### Searching crystals that contain sulfur for a given mean nearest-neighbour distance

Among 15 crystals that contain sulfur, I looked for one with a mean nearest-neighbour distance of 2.7714 Å to within 0.0500 Å, running r2SCAN+rVV10 in VASP on one candidate after the other. For each candidate the mean atomic mass is already available, as listed here.

```
candidate    structure  mean atomic mass (u)
Ta3WTe7S            Pm                 137.7
WTeS              P3m1                 114.5
HS            P4_12_12                  16.5
CuH4C5SN3         P2_1                  14.4
BeHgS2            P3m1                  68.4
In2SeS              Cm                  85.2
AlPS4              I-4                  31.0
Li4Se3S           P3m1                  37.1
MoSeS              R3m                  69.0
Pt3Te2Se2S2       P3m1                 118.1
Pb2SeS            Amm2                 131.4
H2C6S2I2O          P-1                  31.4
TaWSe2S2          P3m1                  97.8
ZrSn2Se3S3          Cm                  73.5
ScGeSbS4           R3m                  52.5
```

In earlier results for crystals that contain sulfur, the mean atomic mass and the mean nearest-neighbour distance mostly rise together. A higher mean atomic mass therefore points to a larger mean nearest-neighbour distance, and that guides the choice. I started with BeHgS2 and got a mean nearest-neighbour distance of 2.1964 Å. That is too low, so the next pick has a higher mean atomic mass: WTeS, with 114.5 u. It gives 2.5259 Å. The result is below the target, so I moved to a crystal with a higher mean atomic mass, namely Pb2SeS at 131.4 u. It gives 2.7482 Å. The value is acceptably close to 2.7714 Å, which makes this crystal the answer.